The question is: what biaxial strain in the (0001) plane brings the minimum direct gap of BN (P6_3/mmc) to 4.088 eV, to within 0.009 eV? The calculations use r2SCAN+rVV10 in VASP 6.6.1. For this question, the set of allowed settings is fixed: -0.75, 0, +0.75 and +1.5 %.

The first setting tried is 0 %, which gives 4.147 eV. The value is above the target. With only one run we cannot tell which way to move, so we try +1.5 %. The result is 4.024 eV. A linear estimate from the last two runs puts the target near +0.72 %. We use the closest available setting, +0.75 %. It gives 4.084 eV. This result is within the tolerance, and the search ends after three runs.